Shear modulus of crystals of space group Pm: search for a set value

We seek, among 10 crystals of space group Pm, one whose shear modulus is 10.46 GPa within 2.00 GPa, calculating the shear modulus of one candidate at a time with PET-OMAD-S in UPET 0.3.1. The volume per atom of each candidate is known from earlier calculations:

```
candidate    volume per atom (Å³)
AlGaIn6N8                  14.359
LaLu4Sc3S12                21.315
Al5InAs3P3                 22.418
Al5GaAs2P4                 21.178
Ti3PtGe4                   15.802
Si7Pb                      21.967
Si4Ge6SnPb                 23.836
Zn2Pb2TeSe3                27.966
Pt8Si5Ge3                  15.354
Mg2Hg2Te3Se                32.350
```

Among crystals of space group Pm, a larger volume per atom has mostly gone with a lower shear modulus in earlier results. The choice of candidate follows this trend.

1. Starting with AlGaIn6N8, the shear modulus comes out as 56.19 GPa.
2. Since the last result is too high, the next candidate has a larger volume per atom: Mg2Hg2Te3Se, at 32.350 Å³, giving 10.75 GPa.

The target is 10.46 GPa, and this crystal meets it. Total: two runs.